## Finding a crystal with a set maximum zone-centre phonon frequency without LO shift among crystals of space group I4mm

This search covers 11 crystals of space group I4mm. The target is a maximum zone-centre phonon frequency without LO shift of 258 cm⁻¹, with a tolerance of 20 cm⁻¹, and I calculate the candidates singly with PBEsol in the unnamed code. Earlier calculations already provide the bulk modulus of each candidate. I list these values here.

```
candidate       bulk modulus (GPa)
SrMg2InGe                    43.86
LaBiTeO2                     73.63
BaTa2Al2Pb3O12              184.31
YScInN3                     177.63
CaZn3Ga                      64.71
SrNiGe3                      85.17
TiAlCu                      133.56
Ti2V2Si4As3P                152.90
BaAl2AuGe                    71.08
TiTaNbN3                    329.53
AlNiPt                      207.13
```

To choose the next candidate, I relied on earlier results for crystals of space group I4mm: in these, a higher bulk modulus mostly comes with a higher maximum zone-centre phonon frequency without LO shift.

First I calculated TiTaNbN3, and the maximum zone-centre phonon frequency without LO shift is 618 cm⁻¹. The value is above the target. I therefore chose BaTa2Al2Pb3O12, with its lower bulk modulus of 184.31 GPa, and got 920 cm⁻¹. The result for BaTa2Al2Pb3O12 moved away from the target, against the rule of thumb, so the bulk modulus is not all that counts. I continue the search. Since the result is too high, I moved to SrMg2InGe, whose bulk modulus is lower at 43.86 GPa. The result is 254 cm⁻¹. This is the crystal I was looking for, so the search ends after three runs.